Finding the biaxial strain in the (0001) plane that gives InP (wurtzite) a chosen maximum zone-centre phonon frequency without LO shift

This section searches for the biaxial strain in the (0001) plane that gives InP (wurtzite) a maximum zone-centre phonon frequency without LO shift of 322 cm⁻¹, within 1 cm⁻¹, using PBEsol in GPAW. In this workflow the setting can take the values -2, -1, 0, +1 and +2 % and nothing in between.

The search begins with a run at 0 %, which gives 329 cm⁻¹. This is above the target, and one run does not show which way to go, so a second run is made at +1 %. It gives 325 cm⁻¹. From a straight line through the last two points, the target should lie near +1.8 %. The nearest setting we can use is +2 %, and it gives 322 cm⁻¹. With that, the target is reached within the tolerance and the workflow stops.

Here is the full list of runs, kept in the same order as they were made.

```
strain (%)  max. phonon at Γ, no LO shift (cm⁻¹)
0                                            329
1                                            325
2                                            322
```